At which pressure does the volume per atom of InAlN2 (R3m) come to 12.86 Å³, within 0.02 Å³? This is determined from WC calculations carried out in SIESTA 5.4.2. Within the present scheme, calculations are possible exclusively at 0, 1.5, 3 and 6 GPa.

Starting at 0 GPa, the calculation returns 13.10 Å³. The current value is too high. It is known that pressure lowers the volume per atom. The search therefore moves to 1.5 GPa, which yields 12.98 Å³.

From a linear estimate based on the last two runs, the target lies at about 3.0 GPa. The next run is therefore made at 3 GPa, the nearest available setting, and gives 12.86 Å³. With this result inside the tolerance, the search ends.